Finding the biaxial strain in the (001) plane that gives LaGdCuO4 (I4mm) the wanted volume per atom

For LaGdCuO4 (I4mm), which biaxial strain in the (001) plane gives a volume per atom of 13.67 Å³ within 0.03 Å³? Calculations with MACE-MPA-0 in MACE answer this. Results can be obtained only for -1.5, -0.75, 0, +0.75 and +1.5 %.

The first run is at -1.5 %. It gives 13.52 Å³. It is known that stretching a crystal usually gives it more volume. The value is too low, so -0.75 % is the next setting. It gives 13.66 Å³. The target was 13.67 Å³. This result is within the tolerance, so the search stops.